Target: a formation energy of 0.089 eV/atom, within 0.020 eV/atom. Candidates: 10 crystals of space group P422. I calculate them one by one with PBE, in CP2K. Known volumes per atom of the candidates, from earlier calculations:

```
candidate,volume per atom (Å³)
Al8Cu2PtIr,15.569
NiPtRh2Pb8,23.409
WSnTe8,36.263
NbSbTe8,35.784
TaNbTe8,31.092
TaSnS8,22.461
TaWS8,18.832
TaVS8,18.213
TaSbS8,22.225
ZrHfNb2O8,11.214
```

Previous results for crystals of space group P422 link volume per atom and formation energy. Those with a larger volume per atom mostly have a higher formation energy, and I choose on that basis.

Starting with TaNbTe8: −0.258 eV/atom.

Too low a result was obtained, and the next candidate, NbSbTe8, was picked for its larger volume per atom of 35.784 Å³. Its result is −0.053 eV/atom.

Below target. The next choice is WSnTe8, with a larger volume per atom of 36.263 Å³, giving 0.090 eV/atom.

This is the crystal I was looking for.